We look for the biaxial strain in the (0001) plane at which Mo2TeSe3 (P3m1) has an effective electron mass of 0.44 mₑ. A deviation of up to 0.01 mₑ is accepted. The calculations use GLLB-SC in GPAW 26.7.0. The crystal structures had been relaxed beforehand with a different method, PBE+D3(BJ). The available settings are limited to -2.4, -1.2, 0 and +2.4 %.

A first calculation at 0 % yields 0.52 mₑ. The result is above the target. A single run gives no direction. So a second run follows at -1.2 %, and it gives 0.48 mₑ.

A straight line through the last two runs reaches the target at about -2.4 %. The nearest available setting is -2.4 %. It gives 0.44 mₑ. This value is close enough to 0.44 mₑ. The search ends after three runs.